Biaxial strain in the (0001) plane required for a target density in ScAlGaInO6 (R3)

The aim was a density of 5.415 g/cm³ for ScAlGaInO6 (R3), with a tolerance of 0.020 g/cm³, reached by varying the biaxial strain in the (0001) plane. All runs were done in VASP 6.6.1 at the PBEsol level. Runs were available for -3, -1.5, 0, +1.5 and +3 %, and only for these.

A first run was made at +3 %. It gave 5.335 g/cm³. It is known that stretching a crystal usually lowers its density. With the value too low, +1.5 % was chosen next and gave 5.426 g/cm³. Since this met the target within the tolerance, the search was complete after two runs. Interpolated between the runs, exactly 5.415 g/cm³ would have been reached at about +1.68 %.